Which of 10 crystals that contain zirconium has a shear modulus of 148.38 GPa, within 4.00 GPa? We calculate the shear modulus with PET-OMat-S in UPET 0.3.1, one candidate at a time.

We start from the formation energy of each candidate, which earlier calculations provide. The values are collected below.

| candidate | formation energy (eV/atom) |
|---|---|
| ZrHfFe4 (P-6m2) | −0.29 |
| ZrTa3Si3Ge (Pm) | −0.45 |
| ZrTi3Nb2N6 (P3m1) | −1.48 |
| ZrWSi4 (F222) | −0.38 |
| YZrHfTi (Cm) | 0.14 |
| ZrTa3C4 (Pmmm) | −0.73 |
| ZrHf2CN2 (C2/m) | −1.58 |
| ZrPdRuSi2 (I-4m2) | −0.77 |
| ZrMoTe8 (P422) | −0.35 |
| Zr2TaNbN4 (P-6m2) | −1.43 |

Among crystals that contain zirconium, earlier results show the shear modulus mostly falling as the formation energy rises: a higher formation energy usually means a lower shear modulus. This guides the search.

Our first run is for YZrHfTi, which gives 38.73 GPa. That is too low, so the next candidate should have a lower formation energy: ZrPdRuSi2, with −0.77 eV/atom. It gives 83.78 GPa. The value is too low, so we choose ZrTi3Nb2N6, which has a lower formation energy of −1.48 eV/atom. The calculation gives 128.96 GPa. We need a higher result, which points to a lower formation energy. ZrHf2CN2, with −1.58 eV/atom, gives 150.60 GPa. This lies within the tolerance of the target, so we have found our crystal.